The aim here is to find the share of Hf replaced by Zr at which HfSiC2 (Cm) attains a band gap of 0.522 eV, to within 0.006 eV. The band gap is computed with PBEsol in the unnamed code. No settings other than 0, 25, 50, 75 and 100 % were considered in the runs.

At 25 %, the initial run returns 0.570 eV. The value is too high, but with only one point the direction is unclear. A run at 75 % gives 0.522 eV. With the result now inside the tolerance, the search ends. It required two runs in all.